The question addressed is which thickness of a hydrogen-capped film with (001) faces gives Ge (P4_32_12) a band gap of 1.4 eV to within 0.1 eV. The answer comes from a series of r2SCAN calculations in VASP 6.6.1. Before these calculations, the crystal structures had been relaxed with a different method, PBE. Runs are possible only at the following settings: 5.4, 7.2, 9 and 10.7 Å.

A first calculation at 5.4 Å yields 2.1 eV. With the starting setting at the edge of what is available and its result above the target, the search can only proceed in one direction. It moves to 7.2 Å, where the calculation returns 1.7 eV.

Since the last change helped but fell short, the setting is pushed further to 9 Å. The result there is 1.6 eV. Continuing in the same direction, which proved correct but insufficient, the run at 10.7 Å yields 1.4 eV. The result is within the tolerance, so the workflow accepts it and stops the search.